The aim is a volume per atom of 11.15 Å³ (tolerance 0.01 Å³) for MnNi3F8 (P2/m), to be reached by adjusting the biaxial strain in the (001) plane. All runs are carried out with VASP at the PBEsol level. No settings other than -2.4, -1.6, -0.8 and 0 % are available for runs.

At 0 %, a value of 11.29 Å³ is obtained. A value that is too high has been obtained up to this point. Given that stretching a crystal usually gives it more volume, the next run is made at -0.8 %. The result is 11.24 Å³. A straight line through the last two runs reaches the target at about -2.24 %. The nearest available setting, -2.4 %, gives 11.13 Å³. As the target is enclosed by the runs at -2.4 % and -0.8 %, the intermediate setting -1.6 % is chosen. It gives 11.19 Å³. Although the target of 11.15 Å³ lies between the results for the adjacent settings -2.4 % and -1.6 %, both results are outside the tolerance, and the search is closed without a match. The closest value, 11.13 Å³, is obtained at -2.4 %. Interpolating linearly between the two results gives about -2.13 % for the target.